Selecting from crystals that contain silicon by maximum zone-centre phonon frequency without LO shift

Which of 13 crystals that contain silicon has a maximum zone-centre phonon frequency without LO shift of 827.3 cm⁻¹, within 40.0 cm⁻¹? We answer this one candidate at a time. Each calculation uses PBEsol in Quantum ESPRESSO. The volumes per atom below are taken from earlier calculations, one per candidate.

| candidate | structure | volume per atom (Å³) |
|---|---|---|
| NbSi3N4 | Pm-3m | 9.8 |
| PtIrSi2 | Pmm2 | 13.9 |
| MgSiO3 | R-3c | 10.5 |
| TiSi3C4 | P-4m2 | 11.0 |
| Si3GeO8 | C2/m | 8.2 |
| Si2Ge | P-3m1 | 20.9 |
| Mg2SiSnN4 | I-4 | 12.2 |
| Si3SnO8 | P2/m | 8.9 |
| Mg2SiGeN4 | I-4 | 11.2 |
| Ca2Si | antifluorite | 29.7 |
| GaSiPbH | P3m1 | 17.8 |
| SiC7 | P-43m | 6.8 |
| IrSi | CsCl type | 13.2 |

The choice rests on earlier results for crystals that contain silicon. There, a larger volume per atom mostly comes with a lower maximum zone-centre phonon frequency without LO shift.

The first calculation is for MgSiO3. It yields 1049.5 cm⁻¹. The value is too high. We choose IrSi, whose volume per atom is larger, at 13.2 Å³. It returns 189.1 cm⁻¹. The linear estimate from the last two results is a volume per atom of about 11.2 Å³. The closest remaining candidate is Mg2SiGeN4, with 11.2 Å³. Its result is 808.1 cm⁻¹. This crystal fits. The search is complete after three runs.